### Finding the strain along [001] under uniaxial stress that gives GeSnO4 (Cmmm) a target band gap

Search over strain along [001] under uniaxial stress for GeSnO4 (Cmmm), target band gap 1.139 eV within 0.020 eV, using WC in FLEUR. Structures were relaxed beforehand with PBEsol. Choice of setting is restricted to -3, -1.5, 0, +1.5 and +3 %.

Beginning at 0 %: 0.960 eV. Too low, and the direction is not yet known, so a second run at -3 %: 1.182 eV. The target lies between the results at -3 % and 0 %, so next is -1.5 %: 1.070 eV. No setting meets the target. The target of 1.139 eV lies between the results for -3 % and -1.5 %, but neither is within tolerance. Closest is -3 %, with 1.182 eV. A straight line between the two results reaches the target at about -2.4 %.